In this part I wanted to find out which of 12 crystals of three elements has an elastic constant C11 of 72.06 GPa, within 10.00 GPa. I calculated the elastic constant C11 for one candidate at a time with PET-MAD-S 1.6 in UPET.

The table below lists the mean nearest-neighbour distance of each candidate, taken from earlier calculations.

```
candidate	structure	mean nearest-neighbour distance (Å)
LaYSb2	P4/mmm	3.1941
AlW3C2	P6_3/mmc	2.2306
RbSnAs	P6_3mc	2.9656
ZnCdTe2	P3m1	2.6972
Sc2PCl3	P4/mmm	2.5372
Ca4SnBi	P4mm	3.2018
Cd5TeSe4	I-4m2	2.6799
Ge3SeS2	P-3m1	2.7353
SiSnC2	P6_3mc	1.9528
HfTaV4	R-3m	2.6620
LiInSe2	P3m1	2.5266
CsAgF2	P4/mmm	2.7439
```

I chose the next candidate based on earlier results for crystals of three elements, where a larger mean nearest-neighbour distance usually comes with a lower elastic constant C11. The search started with SiSnC2, whose elastic constant C11 turned out to be 341.46 GPa. Because the result was too high, I looked for a larger mean nearest-neighbour distance and chose CsAgF2 at 2.7439 Å. I got 47.06 GPa. Using the last two results for a linear estimate, I expected the target at a mean nearest-neighbour distance of about 2.6767 Å. Among the remaining crystals, Cd5TeSe4 with 2.6799 Å was the nearest, and its result was 71.18 GPa. I took this crystal as the answer, having made three runs.